# Matching a target lattice parameter a in W5MoN6 (P-6m2) by varying the pressure

The task is set for W5MoN6 (P-6m2). At which pressure does its lattice parameter a come to 2.816 Å, within 0.003 Å? Calculations with PET-OMAD-S in UPET are used to answer this. Only the settings 0, 5, 10 and 20 GPa are available for runs.

At 0 GPa, a first value of 2.845 Å is obtained.
10 GPa is chosen next. The reason is that the current value is too high and pressure usually shortens the lattice parameters. The run at 10 GPa gives 2.817 Å.
The tolerance is met, so no further runs are needed.